We ask which of 13 crystals of space group R3m has a band gap of 5.64 eV, within 0.20 eV, and calculate the band gap one candidate at a time with HSE06 in VASP 6.6.1. Before these calculations, we relax the crystal structures with PBEsol.

Each candidate comes with a known mean atomic mass, listed below.

| candidate | mean atomic mass (u) |
|---|---|
| Sn6BiAs | 124.52 |
| BeCdSeS | 58.11 |
| BaSrHf2O6 | 67.79 |
| YAlO3 | 32.78 |
| NaSbSeO | 59.93 |
| AlInO3 | 37.96 |
| HfSi3O8 | 32.56 |
| BiP | 119.98 |
| SiSnC2 | 42.70 |
| Hg2TeSe | 151.94 |
| ZnAlAsS | 49.84 |
| LuAlO3 | 49.99 |
| Mg4CdTe5 | 84.76 |

The choice follows a trend in earlier results for crystals of space group R3m: a higher mean atomic mass usually comes with a smaller band gap.

Our first calculation, on BeCdSeS, returns 2.11 eV. Since the value lies below the target, we choose a lower mean atomic mass and calculate HfSi3O8 (32.56 u), which gives 6.08 eV. A linear estimate from the last two results suggests a mean atomic mass of about 35.39 u. Among those left, AlInO3 is closest with 37.96 u. Its result is 3.94 eV. The value falls short, so we move to YAlO3, with a lower mean atomic mass of 32.78 u. It returns 5.61 eV. That matches the target of 5.64 eV, and the search stops after four runs.